Among 12 crystals that contain tantalum, I am looking for one with a formation energy of -1.1464 eV/atom, within 0.0900 eV/atom. I calculate the formation energy one candidate at a time with revPBE in VASP 6.6.1.

The mean atomic mass of each candidate is already known and is listed below.

```
candidate  structure  mean atomic mass (u)
Hf2TaWN2        P4mm                124.96
CaLaTa2O6      Fm-3m                 63.69
Ta2SiC          R-3m                100.50
Ta2RuN3          P-6                 84.17
TiTa2N3          P-6                 75.30
Sr3LiTaO6       R-3c                 49.70
Zr2TaWN2        P4mm                 95.88
TaWMo2N2        P4mm                 97.45
Ta2VN3           P-6                 75.81
TaCo2Ir       P4/mmm                122.76
TaCo2Rh       P4/mmm                100.43
Ti2TaWN2        P4mm                 81.42
```

Among crystals that contain tantalum, earlier results show that a higher mean atomic mass mostly goes with a higher formation energy. I let this guide which candidate to try.

1. The first calculation, for CaLaTa2O6, gives -2.5868 eV/atom.
2. Since the result is too low, I moved to Ta2SiC, whose mean atomic mass is higher at 100.50 u. The result is -0.3789 eV/atom.
3. Drawing a straight line through the two latest results suggests a mean atomic mass of roughly 87.70 u. The closest remaining crystal is Ta2RuN3, at 84.17 u, which yields -0.2563 eV/atom.
4. For Ta2RuN3 the value moved the wrong way, contrary to what the rule of thumb suggests. So the mean atomic mass does not decide everything, and I carry on. Since the result is too high, I moved to TiTa2N3, whose mean atomic mass is lower at 75.30 u. The result is -1.1505 eV/atom.

I therefore ended the search here, since this is the crystal I set out to find.